Tuning the volume per atom of Mn3RuO8 (Pm) by strain along [100] under uniaxial stress

We look for the strain along [100] under uniaxial stress that brings the volume per atom of Mn3RuO8 (Pm) to 11.34 Å³, to within 0.01 Å³, calculating with MACE-MPA-0 in MACE 0.3.16. Calculations were possible only at -0.8, 0, +0.8 and +1.6 %.

At -0.8 %, the first calculation gives 11.23 Å³. The value so far is too low. Since stretching a crystal usually gives it more volume, the next setting should lie on the side that corrects this, so we try +0.8 %, which gives 11.30 Å³. From the last two runs, a linear estimate gives about +1.71 %. We take the nearest available setting, +1.6 %, and obtain 11.34 Å³. The result is within the tolerance, so the search is complete after three runs in total.